### Which strain along [100] under uniaxial stress gives MgPbS2 (Pmmn) the band gap we want?

I want the band gap of MgPbS2 (Pmmn) to come to 1.12 eV, within 0.01 eV, and I search for the strain along [100] under uniaxial stress that achieves this with PBEsol calculations in VASP 6.6.1. Keep in mind that the calculations cover just -2, -1, 0, +1 and +2 %. Values in between were not computed.

At +2 %, the first result is 1.14 eV. Too high on the first run, at a setting that cannot be pushed further: so the remaining candidates all lie on one side. The next run uses +1 % and gives 1.09 eV. No setting reaches the target within the tolerance. The neighbouring settings +1 % and +2 % give results on either side of 1.12 eV, but neither is close enough. The closest is +2 %, with 1.14 eV. A straight line between the two results reaches 1.12 eV at about +1.6 %.